**Matching a target change in volume per atom among chlorine-doped crystals**

Which of 12 chlorine-doped crystals has a change in volume per atom of 3.658 %, within 0.100 %? The change in volume per atom is calculated with MACE-MPA-0 in MACE 0.3.16, one candidate at a time. Earlier calculations give the following values of distance to the site's neighbours for the candidates.

| candidate | crystal structure | defect | mean distance to neighbours (Å) |
|---|---|---|---|
| In2Ag2Se3S | C2 | Cl-doped, cell of 32 atoms | 3.0248 |
| Zr2CN | P-3m1 | Cl-doped, cell of 36 atoms | 2.5662 |
| Sr2TaGaO6 | I4/m | Cl-doped, cell of 40 atoms | 2.3683 |
| ZnCdTeSe | R3m | Cl-doped, cell of 28 atoms | 2.8102 |
| Zr2S | CdI2 type | Cl-doped, cell of 27 atoms | 2.6680 |
| Zr2HfTiO8 | I-42m | Cl-doped, cell of 24 atoms | 2.5571 |
| Al2O3 | R-3 | Cl-doped, cell of 40 atoms | 2.3427 |
| CsH | CsCl type | Cl-doped, cell of 32 atoms | 3.4544 |
| W2C | Pbcn | Cl-doped, cell of 24 atoms | 2.3790 |
| ThN | rock salt | Cl-doped, cell of 32 atoms | 2.7386 |
| LiFeP | P4/nmm | Cl-doped, cell of 24 atoms | 2.3702 |
| Ca2CdHgS4 | P3m1 | Cl-doped, cell of 32 atoms | 2.9432 |

Among chlorine-doped crystals, a larger distance to the site's neighbours has mostly gone with a smaller change in volume per atom in earlier results. The search uses this to pick candidates.

Candidate 1 is Cl-doped Zr2CN. The calculation gives 1.775 %. That is below the target, so the next candidate has a smaller distance to the site's neighbours: Cl-doped Al2O3, at 2.3427 Å. It gives 3.812 %. The linear estimate from the last two results is a distance to the site's neighbours of about 2.3596 Å. The closest remaining candidate is Cl-doped Sr2TaGaO6 (2.3683 Å). It gives 2.410 %. The runs are finished, with no crystal reaching the target. The search rule and the results collected so far suggest a distance to the site's neighbours between 2.3427 Å and 2.3683 Å. Among the candidates not yet tried, none falls between these two values. The best result came from Cl-doped Al2O3, at 3.812 %.